Tuning the density of Co3RuSi8 (Cmmm) by pressure

Using UPET 0.3.1 with PET-OMat-S, we change the pressure for Co3RuSi8 (Cmmm) until its density lies within 0.03 g/cm³ of 5.17 g/cm³. The available settings are 0, 4, 8 and 12 GPa, and no others.

We start at 0 GPa and obtain 5.12 g/cm³.
So far the result is too low, and pressure raises the density. The search therefore moves to 4 GPa and obtains 5.26 g/cm³.
Between the neighbouring settings 0 GPa and 4 GPa the result passes 5.17 g/cm³, yet both miss the tolerance. The nearer is 0 GPa at 5.12 g/cm³, and interpolating between them gives roughly 1.4 GPa.